Sc2Ge2Te5 (P-3m1): adjusting biaxial strain in the (10-10) plane to reach a prescribed minimum direct gap

This search seeks the biaxial strain in the (10-10) plane for which Sc2Ge2Te5 (P-3m1) has a minimum direct gap of 0.48 eV, with a tolerance of 0.01 eV. Each run is an LDA calculation performed in CP2K. Within this study, a crystal can be evaluated at -1.6, -0.8, 0, +0.8 and +1.6 % only.

The search begins at 0 %, where the result is 0.65 eV. The result lies above the target. To establish which way to proceed, the calculation is repeated at +0.8 %, with the result 0.67 eV. The direction of the last step was wrong. On the other side, at -1.6 %, the calculation gives 0.48 eV. With this result inside the tolerance, the search is complete after three runs.